### Finding a wanted ionisation energy among films with (010) faces

The task is to find, among 12 films with (010) faces, one with an ionisation energy of 5.88 eV, to within 0.07 eV. Each candidate needs its own r2SCAN calculation in VASP. All calculations use geometries relaxed beforehand with PBE. For each candidate we already know the band gap from previous calculations, as the table shows.

```
candidate         crystal structure    film  band gap (eV)
GaIn5As6(010)                    Cm  13.0 Å            0.8
GeSnTeS(010)                     Cm   8.4 Å            1.0
Ta2O5(010)                     Cmmm   6.6 Å            2.3
AlIn2As2P(010)                   Cm   8.4 Å            1.6
SnPb2SeS2(010)                   Cm   8.5 Å            1.3
B2AsN(010)                     C2/m   5.3 Å            0.4
TlAgTe(010)                    Pnma   9.9 Å            1.5
Al2Ga2InAs5(010)                 Cm   6.2 Å            0.7
AlH3(010)                      Pnnm  11.1 Å            3.4
Nb2Se3(010)                  P2_1/m   5.2 Å            0.4
TaNbO5(010)                      Cm   7.7 Å            2.8
LiSbSe2(010)                     Cm  11.4 Å            0.8
```

Among films with (010) faces, those with a larger band gap mostly have a higher ionisation energy in earlier results, and this guides our choice.

For Nb2Se3(010), the first candidate, you obtain 4.86 eV. To raise the value, you take AlIn2As2P(010), with a larger band gap (1.6 eV), and obtain 5.46 eV. From a linear estimate, the target sits at a band gap of about 2.4 eV. Ta2O5(010), with 2.3 eV, is the nearest candidate left and gives 5.91 eV. That matches the target of 5.88 eV, and the search ends after three runs.